**Which of the crystals of two elements has the required maximum zone-centre phonon frequency without LO shift**

The problem is to find which of 12 crystals of two elements has a maximum zone-centre phonon frequency without LO shift of 635.38 cm⁻¹, within 8.00 cm⁻¹. The maximum zone-centre phonon frequency without LO shift is calculated with PBE in SIESTA, for one candidate at a time. We begin from the values of mean nearest-neighbour distance found in earlier calculations, which are given for each candidate in the table.

```
candidate    structure  mean nearest-neighbour distance (Å)
AlCd7           P4/mmm                                 3.10
NbN          NiAs type                                 2.22
CoGe         CsCl type                                 2.54
SrS          rock salt                                 3.04
ZrHf              R-3m                                 3.19
WMo               Cmmm                                 2.75
SrPd2      cubic Laves                                 2.96
SrTe         rock salt                                 3.35
CuRu            P4/mmm                                 2.56
Al3Rh           P4/mmm                                 2.67
ZnS          NiAs type                                 2.56
LaAs         rock salt                                 3.10
```

The choice is guided by a tendency seen in earlier results for crystals of two elements: a larger mean nearest-neighbour distance mostly goes with a lower maximum zone-centre phonon frequency without LO shift.

The search starts at ZrHf, whose calculated maximum zone-centre phonon frequency without LO shift is 120.94 cm⁻¹. As the result is too low, we proceed to NbN, whose mean nearest-neighbour distance of 2.22 Å is smaller. The calculation gives 634.98 cm⁻¹. The result matches the target of 635.38 cm⁻¹ within the tolerance, so this is the crystal we were looking for.